We have 14 films that contain oxygen and want the one with an electron affinity of 1.54 eV, allowing 0.20 eV. The electron affinity is calculated with PBE+D3 in SIESTA 5.4.2 for one candidate at a time. The crystal structures had been relaxed with PBE before these calculations. For each candidate, the band gap is known from earlier calculations, as shown in the table.

```
candidate,crystal structure,film,band gap (eV)
In2Si2O7(110),C2/m,5.2 Å,1.8
Ca2PbO4(010),Pbam,5.0 Å,1.7
CaLaAlO4(100),I4mm,5.6 Å,2.4
InGaZnO4(11-20),R3m,5.0 Å,1.1
Ga2O3(100),C2/m,18.2 Å,1.9
Si2SeO3(001),–,"7 Å, Se at the surface",2.5
CsClO4(001),F-43m,16.2 Å,5.4
SiO2(110),C222_1,13.2 Å,1.5
In2O3(0001),R-3c,9.8 Å,1.4
SiGeO4(110),C222_1,10.1 Å,3.8
SnO2(0001),P3_221,10.6 Å,1.8
AlInO3(010),Cc,12.3 Å,2.0
AlGaO3(11-20),R3c,7.4 Å,2.1
MgZnO2(11-20),P3m1,8.2 Å,2.2
```

We pick candidates with one trend in mind. In earlier results for films that contain oxygen, a larger band gap mostly came with a smaller electron affinity. First we calculate Ca2PbO4(010) and obtain 3.06 eV. That is too high, so the next candidate should have a larger band gap: CaLaAlO4(100), with 2.4 eV. It gives 1.45 eV. That is close enough to the target of 1.54 eV, so the search ends with this crystal after two runs.